The task is to find, among 15 crystals of space group P3m1 that contain oxygen, one with a net spin moment per atom of 0.24 μB ± 0.02 μB. Candidates are calculated one by one with PBE+U in VASP 6.6.1.

Earlier calculations give the volume per atom for each candidate. They are listed below.

<table>
<tr><th>candidate</th><th>volume per atom (Å³)</th></tr>
<tr><td>YCr3AgO8</td><td>12.3</td></tr>
<tr><td>MnZn7Co2O10</td><td>12.6</td></tr>
<tr><td>MnHg4O5</td><td>17.6</td></tr>
<tr><td>BaNaVO4</td><td>16.0</td></tr>
<tr><td>LiYCr3O8</td><td>11.3</td></tr>
<tr><td>LiYV3O8</td><td>11.5</td></tr>
<tr><td>LiLuCr3O8</td><td>11.0</td></tr>
<tr><td>Zn7Co2NiO10</td><td>12.4</td></tr>
<tr><td>Ba2CoRuO6</td><td>13.6</td></tr>
<tr><td>MnCo4O5</td><td>12.6</td></tr>
<tr><td>MgCo4O5</td><td>12.2</td></tr>
<tr><td>Ba6Ti5MnO18</td><td>13.5</td></tr>
<tr><td>NaYMn3O8</td><td>11.7</td></tr>
<tr><td>Zn7NiPb2O10</td><td>13.9</td></tr>
<tr><td>MnZn7O8</td><td>12.6</td></tr>
</table>

Earlier results on crystals of space group P3m1 that contain oxygen give a trend. Where the volume per atom is larger, the net spin moment per atom is mostly smaller. The choice of candidate follows it. The search starts with BaNaVO4. The result is 0.00 μB. That is too low. The next candidate has a smaller volume per atom. It is Zn7NiPb2O10, at 13.9 Å³, and it gives 0.10 μB. A straight line through the last two results reaches the target at a volume per atom near 11.0 Å³. The closest candidate still left is LiLuCr3O8 (11.0 Å³), which gives 0.46 μB. The value is too high. So the next pick is MnZn7Co2O10, whose volume per atom is larger, at 12.6 Å³. It gives 0.25 μB. MnZn7Co2O10 meets the target with 0.25 μB. That took four runs.